## Matching a target effective electron mass among crystals that contain potassium

Question: which of 10 crystals that contain potassium reaches an effective electron mass of 0.53 mₑ, within 0.02 mₑ? Candidates are taken one by one and calculated with optB88-vdW in CP2K. For each candidate, the minimum direct gap is already available from earlier work. The table lists them.

```
candidate   structure  minimum direct gap (eV)
CsKHCl           P4mm                    3.314
KF          rock salt                    6.265
KAuCl4         P2_1/c                    1.064
K2GaInS4          I-4                    1.946
K2PtC2          P-3m1                    0.981
CsKNaYCl6       F-43m                    5.037
KLiSn4Cl10       I422                    2.992
KInSe2          P-4m2                    0.713
K3NaTe2O8       P-3m1                    2.343
KInBrCl          Amm2                    2.183
```

In previous results for crystals that contain potassium, the effective electron mass is mostly larger when the minimum direct gap is larger. That trend guides which candidate to try. For K2GaInS4, the first candidate, the result is 0.34 mₑ. The value falls short, so the next choice is CsKHCl, with a larger minimum direct gap of 3.314 eV. It comes out at 0.84 mₑ. A straight line through the last two results puts the target at a minimum direct gap of about 2.466 eV. Of the crystals left, K3NaTe2O8 comes nearest, at 2.343 eV, and gives 0.54 mₑ. The result is within the tolerance. This is the crystal we were searching for.